For Ge2CSO (Cc), the share of Ge replaced by Si is varied until the volume per atom equals 16.727 Å³ within 0.100 Å³. All runs use PBE in GPAW. Runs are restricted to the settings 0, 25, 50, 75 and 100 %.

A first run at 25 % gives 17.694 Å³. The value is too high, and the direction to go is not yet clear. A second run at 50 % gives 17.345 Å³. The last two runs, joined by a straight line, point to about 94 %. At 100 %, the nearest available, 16.153 Å³ is obtained. A straight line through the last two runs reaches the target at about 76 %. The nearest available setting, 75 %, gives 16.742 Å³. This is close enough to the target. The search was completed in four runs.

The table below lists the runs described above, in the sequence in which they were performed.

```json
[
  {"share replaced (%)": 25, "volume per atom (Å³)": 17.694},
  {"share replaced (%)": 50, "volume per atom (Å³)": 17.345},
  {"share replaced (%)": 100, "volume per atom (Å³)": 16.153},
  {"share replaced (%)": 75, "volume per atom (Å³)": 16.742}
]
```